Finding the pressure that gives SiGeO4 (C2) the wanted density

The question for SiGeO4 (C2) is which pressure puts its density at 3.10 g/cm³, allowing 0.05 g/cm³ either way. We find out with MACE-MPA-0 calculations in MACE 0.3.16. The settings available for the runs were 0, 3, 6, 9 and 12 GPa, and no others.

At 0 GPa, the first calculation gives 2.76 g/cm³. The value so far is too low. Since pressure raises the density, the next setting should lie on the side that corrects this, so we try 6 GPa, which gives 3.36 g/cm³.

From the last two runs, a linear estimate gives about 3.4 GPa. We take the nearest available setting, 3 GPa, and obtain 3.11 g/cm³. With this result inside the tolerance, we can stop the search.